# Setting the mean nearest-neighbour distance of RbCu4S3 (P4/mmm) through the shear strain between [110] and [001]

The mean nearest-neighbour distance of RbCu4S3 (P4/mmm) should reach 2.463 Å, within 0.001 Å. The shear strain between [110] and [001] needed for this is found from PBE calculations in VASP. Calculations are available only at the following settings: 0, +1.8, +3.6 and +5.4 %.

The first run, at 0 %, gives 2.478 Å.

A value that is too high at an extreme setting leaves one direction open. The search moves to +1.8 %, which gives 2.471 Å.

A straight line through the two latest runs gives about +3.9 %. Rounded to the nearest setting, +3.6 %, the run yields 2.463 Å.

This is within the tolerance, which ends the search after three runs.